Finding a crystal with a set band gap among crystals that contain sulfur

Among 15 crystals that contain sulfur, the aim was a band gap of 2.653 eV to within 0.100 eV. Each candidate was calculated in turn with SCAN in GPAW 26.7.0. Before these calculations, the crystal structures were relaxed with r2SCAN.

The mean atomic mass was already known for each candidate and is listed below.

```
candidate	mean atomic mass (u)
ZnS (zinc blende)	48.72
ZnHgSeS (P4/mmm)	94.25
ScAg2AsS4 (P2/m)	57.98
Mg3HgS4 (P3m1)	50.22
HgPbSeS (P4/mmm)	129.71
GaInS3 (Cc)	56.14
ZnCd3SeS3 (Pm)	72.22
Cd3HgS4 (P3m1)	83.26
Au2S (Pn-3m)	142.00
ScAgS2 (P3m1)	54.24
ZnPb3SeS3 (Pm)	107.77
CsGaS2 (C2/c)	66.69
CdPbSeS (P4/mmm)	107.66
Au2HgSnTe2S2 (Fmm2)	129.07
AlGaIn2S6 (P1)	51.87
```

We relied on a trend seen earlier for crystals that contain sulfur, where those with a higher mean atomic mass mostly had a smaller band gap.

First, ZnHgSeS was calculated and gave 0.000 eV. Since the result was too low, we chose ZnS, with a lower mean atomic mass of 48.72 u. It gave 2.651 eV. It met the target of 2.653 eV, so no further crystals were examined.